The strain along [001] under uniaxial stress at which Fe3CoNiPd (Amm2) reaches the wanted transverse strain

In this part we want to find the strain along [001] under uniaxial stress at which the transverse strain of Fe3CoNiPd (Amm2) reaches 0.29 %, within 0.06 %. To answer this we ran calculations with PBEsol in the unnamed plane-wave code. The runs were limited to -1.5, -0.75, +0.75 and +1.5 %, so no other settings were available to us.

At +1.5 %, the result is -0.58 %. So far the value is too low. We know that a crystal that is stretched in one direction usually shrinks across it, so the next step was +0.75 %, which gave -0.30 %. From a straight line through the last two runs we expect the target at about -0.83 %. The nearest setting is -0.75 %, giving 0.31 %. This is close enough to 0.29 %, and we are done after three runs.